For Mg3P2 (Pn-3m), the share of P replaced by As giving a formation energy of -0.415 eV/atom, within 0.001 eV/atom, is located through PBEsol calculations in SIESTA. The available settings are limited to 0, 25, 50, 75 and 100 %. No other values can be run.

At 0 %, the result is -0.424 eV/atom.
The opening run at the end of the available range fell short of the target. With one side excluded, 50 % is tried next. It gives -0.417 eV/atom.
A straight-line estimate gives about 64 %. The nearest setting, 75 %, yields -0.414 eV/atom.
That meets the target within the tolerance. The search stops here after three runs.